I wanted to find out which of 12 crystals that contain aluminium had an effective electron mass of 0.60 mₑ, within 0.02 mₑ. The candidates were calculated one at a time with revPBE in GPAW.

For each candidate, the band gap was known from earlier calculations. The values were as follows.

\begin{tabular}{lr}
\hline
candidate & band gap (eV) \\
\hline
Al2GaInO6 (R3) & 2.87 \\
ScAl2GaO6 (R3) & 4.07 \\
CaHfAl2O6 (P4/mmm) & 2.20 \\
LaAl2BiO6 (R32) & 2.62 \\
Al2GaInN4 (P3m1) & 1.13 \\
GaAlP2 (P3m1) & 1.52 \\
HfAl2PbO6 (P4/mmm) & 2.21 \\
Al3GaSbAs3 (R3m) & 0.61 \\
YAlGaN3 (Imm2) & 1.29 \\
AlGa2B3P3N3 (P31m) & 0.65 \\
AlInO3 (R-3c) & 1.97 \\
LaLuAl2O6 (R32) & 4.86 \\
\hline
\end{tabular}

For crystals that contain aluminium, earlier results had shown that a larger band gap mostly went with a larger effective electron mass. The next candidate was chosen with this in mind. The first calculation was for LaLuAl2O6, and the result was 1.99 mₑ. This was too high, so a crystal with a smaller band gap was chosen next: YAlGaN3, whose band gap was 1.29 eV. It gave 0.17 mₑ. A linear estimate from the last two results placed the target at a band gap of about 2.13 eV. The nearest candidate left was CaHfAl2O6 (2.20 eV), which gave 0.61 mₑ. CaHfAl2O6 met the target with 0.61 mₑ, after three runs.